At which pressure does the lattice parameter a of Ni6Cu2PdSn3 (P-3m1) reach 4.170 Å, within 0.002 Å? We answer this with PBEsol calculations in GPAW. The choice is limited to 0, 1.5, 3, 4.5 and 6 GPa, the only settings at which runs can be made.

A first run at 0 GPa gives 4.192 Å.

Because pressure usually shortens the lattice parameters, a value that is too high points to 3 GPa. That run gives 4.169 Å.

That is close enough to the target of 4.170 Å, and we are done after two runs.